Using FLEUR MaX-R8.1 with PBE, we determine the biaxial strain in the (001) plane at which the maximum atomic spin moment of CoCu3 (Cmmm) comes to 1.46 μB, allowing a tolerance of 0.01 μB. Prior to these calculations, the structures were relaxed with PBEsol. Runs are limited to -1.5, 0, +1.5 and +3 %, and no intermediate settings are available.

A first calculation is made at 0 % and gives 1.38 μB.

As the result is too low and the direction of change is not yet known, a second calculation follows at +3 %. It yields 1.46 μB.

This agrees with the target of 1.46 μB within the tolerance, and the search ends after two runs.